The estimated Vickers hardness of crystals that contain carbon and a search for a chosen value

This search asks which of 11 crystals that contain carbon reaches an estimated Vickers hardness of 7.2 GPa, within 0.7 GPa. We use PET-OMat-S in UPET 0.3.1 and calculate one candidate at a time.

Before starting, it helps to look at the bulk modulus of the candidates, which earlier calculations have already provided.

| candidate | structure | bulk modulus (GPa) |
|---|---|---|
| Si7C | Amm2 | 96 |
| Ge13C3 | Cm | 73 |
| Si5GeSnC | Amm2 | 78 |
| Si4SnC5 | P3m1 | 178 |
| Si4Ge4SnC | R3m | 71 |
| SiC3 | Imm2 | 254 |
| GeSn3C2 | Cm | 79 |
| Si9C | Cm | 98 |
| SnC | zinc blende | 119 |
| SnC | P6_3mc | 120 |
| Si6Ge3C | Cm | 87 |

Among crystals that contain carbon, earlier results show that the estimated Vickers hardness is mostly higher when the bulk modulus is higher. This guided which candidate we tried.

1. We begin the search with SnC (zinc blende) and obtain an estimated Vickers hardness of 13.2 GPa.
2. The result is above the target. Following the rule of thumb, we turn to a lower bulk modulus and try Si5GeSnC (78 GPa), which gives 4.3 GPa.
3. Drawing a straight line through the last two results, we expect the target near a bulk modulus of 91 GPa. The closest remaining candidate is Si6Ge3C (87 GPa), which yields 9.3 GPa.
4. That is too high. The next candidate should have a lower bulk modulus, so we choose GeSn3C2, with 79 GPa, and obtain 7.1 GPa.

With this result the crystal meets the requirement, and the search stops.